# Choosing the share of Ta replaced by Nb for a target transverse speed of sound in TaC (rock salt)

This section looks for the share of Ta replaced by Nb that brings the transverse speed of sound of TaC (rock salt) to 3.52 km/s within 0.04 km/s. Each run is a PET-OMAD-S calculation in UPET 0.3.1. The settings we are able to run are 0, 25, 50, 75 and 100 %, and no others.

At 100 %, our first calculation gives 4.12 km/s. The first run used the setting at one end of the range, and its result was already too high. That leaves only the settings on one side, so the next run uses 50 %, which gives 3.55 km/s. This value is close enough to the target, and we stop after two runs.